Which biaxial strain in the (100) plane gives Si9Ge3N16 (P1) a mean nearest-neighbour distance of 1.7571 Å? A deviation of up to 0.0005 Å is accepted. The mean nearest-neighbour distance is calculated with PBE in GPAW. Calculations can be done for -1.5, -1, -0.5 and 0 % and for no other setting.

A first calculation at -1.5 % gives 1.7469 Å. So far the result is too low. We know that stretching a crystal usually moves its atoms apart. That points to -0.5 %, which gives 1.7537 Å.

A straight line through the last two results points to 0.00 %. The nearest setting we can use is 0 %. It gives 1.7572 Å. This meets the target, 1.7571 Å, within the tolerance. The search took three runs.

Here are all the runs, in the order they were done.

```
strain (%)  mean nearest-neighbour distance (Å)
-1.5                                     1.7469
-0.5                                     1.7537
0                                        1.7572
```